Which of 10 films that contain tellurium has an electron affinity of 4.432 eV, within 0.050 eV? We answer this by calculating one candidate at a time with rSCAN in VASP 6.6.1. Before these calculations, all structures were relaxed with PBE. The table below lists the band gap of each candidate, known from earlier calculations.

| candidate | crystal structure | film | band gap (eV) |
|---|---|---|---|
| RuTeSe(100) | Pmn2_1 | 9.9 Å | 0.17 |
| TlMo3Te3(0001) | P6_3/m | 9.2 Å | 0.19 |
| Sb2Te2Se(010) | Pm | 14.7 Å | 0.48 |
| KInTe2(101) | I4/mcm | 11.4 Å | 1.54 |
| MgHg2Te2Se(100) | I-4m2 | 6.9 Å | 1.03 |
| GeSnTeS(010) | Cm | 8.4 Å | 0.99 |
| HgCdTe2(11-20) | R3m | 4.7 Å | 1.83 |
| MgTe(110) | zinc blende | 11.5 Å | 2.85 |
| Ge2SnTe2Se(11-20) | P3m1 | 4.2 Å | 0.97 |
| Ba2Te3(110) | I4_1md | 4.7 Å | 1.54 |

The choice is guided by earlier results for films that contain tellurium. In those, crystals with a larger band gap mostly show a smaller electron affinity. For KInTe2(101), the first candidate, the electron affinity is 3.533 eV. Too low. The next candidate should have a smaller band gap, so we take TlMo3Te3(0001), whose band gap is 0.19 eV. Result: 4.443 eV. That meets the target of 4.432 eV, so the search stops with this crystal.